We want to find, among 17 crystals that contain cerium, a crystal with an elastic constant C12 of 88.6 GPa, allowing 4.0 GPa either way. The elastic constant C12 is calculated one candidate after another with SevenNet-l3i5 in SevenNet.

For each candidate, the formation energy has been calculated before, and we gather these values in the table below.

| candidate | formation energy (eV/atom) |
|---|---|
| Ce2SnO6 (P-3m1) | -2.731 |
| CeIr3B (Pm-3m) | -0.588 |
| CeNO4 (I4_1/amd) | -1.365 |
| Ce2LuYO6 (P3m1) | -3.391 |
| LaCeTa2SeS (P4mm) | -0.705 |
| Ce3ZrO8 (P4/mmm) | -3.392 |
| Ce2AuO4 (I4/mmm) | -2.382 |
| CeNi2SiGe (I4mm) | -0.746 |
| LaCeTa2Te2 (P4mm) | -0.413 |
| LaCeTa2S2 (P4mm) | -0.751 |
| LaCeTa2Se2 (P4mm) | -0.639 |
| KCeRu2O6 (P4/mmm) | -1.677 |
| Ce2CuO4 (I4/mmm) | -2.686 |
| CeGa2Ir2 (I4/mmm) | -0.659 |
| Ce2TiO6 (P-3m1) | -3.160 |
| Ce2LuScO6 (P3m1) | -3.353 |
| Ce2TiAlO6 (P4/mmm) | -3.144 |

For crystals that contain cerium, earlier results indicate that formation energy and elastic constant C12 mostly run against each other. A higher formation energy tends to mean a smaller value of elastic constant C12, and we let this steer the search. The search opens with Ce2TiAlO6, whose elastic constant C12 is 123.7 GPa. Since the result is too high, we choose Ce2AuO4, whose formation energy of -2.382 eV/atom is higher. The calculation gives 191.4 GPa. Contrary to our rule of thumb, Ce2AuO4 takes us further from the target. Clearly the formation energy does not decide everything, and the search goes on. We are above the target and therefore move to a higher formation energy. For LaCeTa2Te2, at -0.413 eV/atom, we find 70.5 GPa. A straight line through the last two results puts the target at a formation energy of about -0.708 eV/atom. Of the candidates left, LaCeTa2SeS comes nearest with -0.705 eV/atom, and it gives 87.4 GPa. This is the crystal we were looking for, and it took four runs to find it.